At which biaxial strain in the (0001) plane does the effective hole mass of ZnSiN2 (P3m1) reach 0.621 mₑ, within 0.005 mₑ? Calculations with PBEsol in VASP answer this. The available settings are limited to -2, -1, 0, +1 and +2 %.

The search starts at +1 %, which gives 0.590 mₑ. The value is below the target. To find the direction, a second run is made at 0 %, giving 0.620 mₑ. With 0.620 mₑ at 0 %, the target of 0.621 mₑ is met after two runs.